To find a crystal among 12 films that contain chlorine whose electron affinity equals 3.3 eV within 0.2 eV, we calculated the electron affinity candidate by candidate using r2SCAN in the unnamed code. The table below lists the band gap of each candidate, as known from earlier calculations.

```
candidate       crystal structure                     film  band gap (eV)
SrPbCl4(11-20)                  –   8 Å, Pb at the surface          4.027
Li2HCl(10-10)                R-3m                    3.8 Å          3.748
Rb2K3Cl5(110)                   –  11 Å, Rb at the surface          5.055
Cs4TlCl5(110)                  I4                   15.1 Å          4.588
SrCl2(100)                   Pnnm                    6.6 Å          5.837
LaClO(100)                 P4/nmm                    8.3 Å          4.726
Na3Ag2Cl5(010)               Immm                    5.5 Å          2.951
ThCl4(110)               I4_1/amd                   14.9 Å          4.081
Li2ClF(11-20)                P3m1                    7.1 Å          6.384
SmClO(100)                 P4/nmm                    3.9 Å          0.967
Cs2TeCl6(111)               Fm-3m                   12.1 Å          2.973
Cd2PCl(11-20)                 R3m                   10.8 Å          1.177
```

Earlier results for films that contain chlorine link a larger band gap to a smaller electron affinity in most cases, and this tendency served as a guide in choosing among them.

For the first candidate, SrPbCl4(11-20), we obtain an electron affinity of 2.5 eV. As the value lies below the target, the search continued with Cs2TeCl6(111), which has a smaller band gap of 2.973 eV and gives 3.3 eV. Its value matches the target of 3.3 eV within the tolerance, so this is the crystal that was sought.